Biaxial strain in the (110) plane required for a target strain normal to the plane in BaFe2AsP (I4mm)

The question was at which biaxial strain in the (110) plane the strain normal to the plane of BaFe2AsP (I4mm) reached -0.7 %, within 0.2 %. It was answered with PBEsol calculations in GPAW 26.7.0. Runs were available for -3, -1.5, +1.5 and +3 %, and only for these.

The search began at +3 %, which gave -1.6 %.

The value so far was too low. Because a crystal that is stretched in a plane usually gets thinner across it, the next run used +1.5 %, which gave -0.8 %. This was within the tolerance, and the search ended after two runs.